### W3Si5Ge (Cm): choosing the share of W replaced by Mo to reach a given lattice parameter c

This section determines the share of W replaced by Mo at which W3Si5Ge (Cm) has a lattice parameter c of 9.775 Å, to within 0.001 Å, using PBE calculations in SIESTA. Only a fixed set of settings could be run, namely 0, 33.3, 66.7 and 100 %.

I began at 33.3 %, which gave 9.765 Å.
The result lay below the target, and with only one run the direction was unclear. A run at 0 % gave 9.775 Å.
With this value inside the tolerance, I ended the search, having made two runs.